# Finding the pressure at which CdS (P6_3mc) reaches a target band gap

The question addressed here is which pressure brings the band gap of CdS (P6_3mc) to 1.042 eV, to within 0.007 eV, and it is answered by a series of PBEsol calculations with PySCF. As a preliminary step, the crystal structures had been relaxed with PBE, and these structures were then used unchanged. Within the present set of calculations, the setting can take only the values 0, 1.5, 3 and 4.5 GPa, and values in between are not accessible.

A first calculation at 0 GPa gives a value of 0.893 eV. The extreme setting used in the first run produced a value that was too low, which leaves only one side of the range open. The run with 3 GPa follows and gives 0.998 eV. From a straight line through the last two points, the target should lie at about 4.3 GPa. The closest setting that can be used is 4.5 GPa, which yields 1.041 eV. The result therefore agrees with the target of 1.042 eV within the tolerance, and no further runs are needed.